This search goes through 15 crystals that contain germanium, calculating the mean nearest-neighbour distance of each in turn with MACE-MPA-0 in MACE 0.3.16, until one reaches 2.64 Å within 0.04 Å. Listed below: the known mean atomic mass of all candidates.

```
candidate,mean atomic mass (u)
Ba2GePbO6 (P4/mmm),65.0
LiLaAu4Ge4 (P4mm),122.4
MgGeO2 (Amm2),32.2
HfGeO4 (Cmmm),52.5
CoNiSi2Ge2 (R3m),53.2
MnFe2PtGe2 (P3m1),84.5
CeCu2SiGe (I4mm),73.6
Si3Ge3N8 (R3),29.6
Si3GeSn2N8 (Cc),36.2
GeBi2Te2S2 (Cm),115.7
MgAg2GeSe4 (I-4),78.6
HfSi2GeSn2N8 (Cm),46.9
Si4Ge3Sn3 (Imm2),68.6
MgCdGeSnO6 (R3),42.4
Si2GeSn3O12 (P1),37.6
```

Among crystals that contain germanium, earlier results show that a higher mean atomic mass mostly goes with a larger mean nearest-neighbour distance, and the choice follows this. First up: Si3Ge3N8, with a mean nearest-neighbour distance of 1.78 Å. Since the result falls short of the target, GeBi2Te2S2 follows, with a higher mean atomic mass of 115.7 u, and yields 2.67 Å. That matches the target of 2.64 Å, so this is the crystal the search was looking for. Total: two runs.